Calculations with SevenNet-0 in SevenNet were performed for one candidate at a time, to identify which of 11 crystals of space group C2/m has a minimum optical phonon frequency of 111.67 cm⁻¹ within 3.00 cm⁻¹. The bulk modulus of each candidate, taken from earlier calculations, is listed below.

| candidate | bulk modulus (GPa) |
|---|---|
| Ba2SrCaCu4Bi4 | 38.1 |
| MgTiO3 | 110.5 |
| Ca2LuRuO6 | 145.3 |
| LaLuCu2O4 | 102.9 |
| Cu4SiSnO8 | 134.9 |
| In2Ni3Bi2 | 83.8 |
| Sr4IrSbO8 | 93.9 |
| Al5Co2Rh3 | 177.7 |
| Al2Ga2SiO8 | 171.1 |
| SnPb2O6 | 78.2 |
| TaNbAl6 | 127.8 |

Among crystals of space group C2/m, a higher bulk modulus has mostly gone with a higher minimum optical phonon frequency in earlier results, and the selection was made accordingly. The calculation for In2Ni3Bi2, taken first, yields 45.72 cm⁻¹. The result is too low. The next candidate, Al2Ga2SiO8, has a higher bulk modulus (171.1 GPa) and gives 105.47 cm⁻¹. To raise the result, a candidate with a higher bulk modulus was selected: Al5Co2Rh3, with 177.7 GPa. It gives 110.86 cm⁻¹. The result matches the target of 111.67 cm⁻¹ within the tolerance, so this is the crystal sought.